**Looking through crystals of space group Pnma to match a required mean nearest-neighbour distance**

Among 11 crystals of space group Pnma, the aim was to find one with a mean nearest-neighbour distance of 1.92 Å, within 0.02 Å. Each candidate was calculated separately with rev-vdW-DF2 in VASP 6.6.1. The following table lists the candidates with their mean atomic mass, which did not need to be calculated.

```
candidate,mean atomic mass (u)
GeS,52
SnICl,94
SbSBr,78
WTeSe,130
LaScO3,46
MgGeO3,29
Lu2S3,89
SnO,67
FeAs,65
Sb2S3,68
FeSe,67
```

For crystals of space group Pnma, earlier results had shown that a higher mean atomic mass mostly went with a larger mean nearest-neighbour distance. The next candidate was chosen with this in mind.

For the first candidate, SnICl, the mean nearest-neighbour distance was 2.83 Å.

This was too high, so a crystal with a lower mean atomic mass was chosen next: MgGeO3, whose mean atomic mass was 29 u. It gave 1.93 Å.

This identified the crystal that had been sought, so no more candidates were checked.